Calculations with MACE-MPA-0 in MACE were used to find at which strain along the line at right angles to a shortest lattice vector under uniaxial stress the mean nearest-neighbour distance of VMoS4 (single layer) came to 2.376 Å, within 0.001 Å. Only -1, 0, +1 and +2 % were available as settings for the runs.

At +2 %, the first result was 2.379 Å. The last value was too high. The next setting, 0 %, was taken from the side indicated by the fact that stretching a crystal usually moves its atoms apart, and the run gave 2.372 Å.

A linear estimate from the last two runs put the target at about +1.1 %, so the next run was at +1 %, the closest setting available. It gave 2.376 Å. This met the target within the tolerance. In all, three runs were made.